### Which of the crystals of space group R3m reaches the wanted bulk modulus

We search 11 crystals of space group R3m for a bulk modulus of 206 GPa within 7 GPa, running PBEsol in the unnamed code for one candidate after another. The formation energy of each candidate is known from earlier calculations:

\begin{tabular}{lr}
\hline
candidate & formation energy (eV/atom) \\
\hline
Al4AsP3 & -0.54 \\
MoSiC2 & 0.28 \\
WSiC2 & 0.30 \\
BaSrTi2O6 & -3.24 \\
NbSiC2 & 0.13 \\
B4AsP3 & -0.33 \\
Ga2In5N7 & -0.10 \\
MgZnSe2 & -0.93 \\
Ga2In5As7 & -0.21 \\
Ga2In5Sb7 & -0.07 \\
VSiC2 & 0.08 \\
\hline
\end{tabular}

In earlier results for crystals of space group R3m, the bulk modulus is mostly higher where the formation energy is higher. The search relies on this within these crystals.

1. For Ga2In5N7, the first candidate, the calculated bulk modulus is 145 GPa.
2. The value falls short. WSiC2, with a higher formation energy of 0.30 eV/atom, is tried next and gives 233 GPa.
3. A straight line through the last two results puts the target at a formation energy of about 0.18 eV/atom. Of the remaining candidates, NbSiC2 comes nearest (0.13 eV/atom) and gives 201 GPa.

The search therefore ends here, with this crystal as the one sought.